This search concerns ZrNb7N8 (C2/m). We want the biaxial strain in the (010) plane at which its density is 7.89 g/cm³, within 0.01 g/cm³. All runs use PBE in VASP 6.6.1. Only the settings -1, 0, +1 and +2 % can be used for the runs.

The first run is at 0 %. It gives 8.08 g/cm³. With +1 % we get 7.98 g/cm³. We chose this setting because the last value was too high and stretching a crystal usually lowers its density. From the last two runs, a straight line points to about +1.9 %. We use +2 %, the nearest available setting. The result is 7.89 g/cm³. This is within the tolerance, so the search ends.

All runs are collected in the following table, in the order in which they were made.

| strain (%) | density (g/cm³) |
|---|---|
| 0 | 8.08 |
| 1 | 7.98 |
| 2 | 7.89 |